**A density of states near the Fermi level target and a screen of films that contain titanium**

Which of these 9 films that contain titanium has a density of states near the Fermi level of 1.598 states/eV per atom, give or take 0.040 states/eV per atom? One candidate at a time, PBEsol calculations in VASP answer that.

The table below lists the mean nearest-neighbour distance of each candidate, as known from earlier calculations.

| candidate | crystal structure | film | mean nearest-neighbour distance (Å) |
|---|---|---|---|
| TiSi2(001) | – | 8 Å, Ti at the surface | 2.508 |
| TiNiSi(010) | Pnma | 5.4 Å | 2.343 |
| Ti2Nb3CN4(010) | Immm | 8.6 Å | 2.103 |
| TiN(110) | rock salt | 4.5 Å | 2.043 |
| TiGaSb(100) | Fdd2 | 6.6 Å | 2.667 |
| Zr2HfTiN2(010) | Amm2 | 11.4 Å | 2.153 |
| Ti2AlGa(110) | Pmmm | 4.6 Å | 2.711 |
| HfTi2N2O(110) | I4mm | 4.3 Å | 2.097 |
| Li2TiInO4(001) | – | 8 Å, In at the surface | 1.978 |

For films that contain titanium, earlier results suggest that a larger mean nearest-neighbour distance usually comes with a higher density of states near the Fermi level, so the choice follows that trend.

The first candidate is TiGaSb(100), and its density of states near the Fermi level comes out as 0.916 states/eV per atom. With the last result too low, Ti2AlGa(110) follows (mean nearest-neighbour distance 2.711 Å, which is larger), and it gives 1.592 states/eV per atom. Close enough: this is the crystal that was wanted.